Finding the strain along [001] under uniaxial stress that gives BaSnP2O8 (C2/m) a target minimum direct gap

The search looks for the strain along [001] under uniaxial stress that brings the minimum direct gap of BaSnP2O8 (C2/m) to 3.943 eV within 0.005 eV, using LDA calculations in VASP 6.6.1. Geometries were relaxed with PBEsol in a preceding step. Each run must use one of the following settings: 0, +0.8, +1.6 and +2.4 %.

At +2.4 %, the first calculation gives 3.879 eV. The first run used an end of the available range and gave a value below the target. Only settings on one side remain, so +1.6 % is run next. It gives 3.913 eV. The last two runs give a linear estimate of about +0.89 %, so the next run is at +0.8 %, the nearest available setting. It gives 3.946 eV. The tolerance is met, which completes the search after three runs.